The shear modulus of crystals of space group Pm and a search for a target value

This search covers 10 crystals of space group Pm. The target shear modulus is 24.18 GPa, with a tolerance of 0.50 GPa. One candidate at a time is calculated with Stillinger-Weber, using LAMMPS.

The table below gives the mean nearest-neighbour distance for each candidate. These values come from earlier calculations.

```
candidate       mean nearest-neighbour distance (Å)
Zn2CdHgSeS3                                  2.4223
Hg4TeSe2S                                    2.6041
ZnCd3Te2Se2                                  2.5899
Cd3Hg3Te4S2                                  2.6584
Cd6TeSe3S2                                   2.5826
Cd4TeSe2S                                    2.5988
Zn3Cd3Te4SeS                                 2.5715
Zn8Cd2Te3Se4S3                               2.4602
Cd5Te3SeS                                    2.6618
Zn4TeSe2S                                    2.4350
```

For crystals of space group Pm, earlier results link mean nearest-neighbour distance and shear modulus. When the mean nearest-neighbour distance is larger, the shear modulus is mostly lower. This guides the search.

First, Zn4TeSe2S is calculated. Its shear modulus is 33.68 GPa. The value lies above the target. So the next candidate should have a larger mean nearest-neighbour distance. We take Cd4TeSe2S, whose mean nearest-neighbour distance is 2.5988 Å. The result is 29.22 GPa. The value is too high. We therefore choose a crystal with a larger mean nearest-neighbour distance. That crystal is Cd5Te3SeS, with 2.6618 Å. It gives 24.22 GPa. This value is close enough to 24.18 GPa. The search is complete after three runs.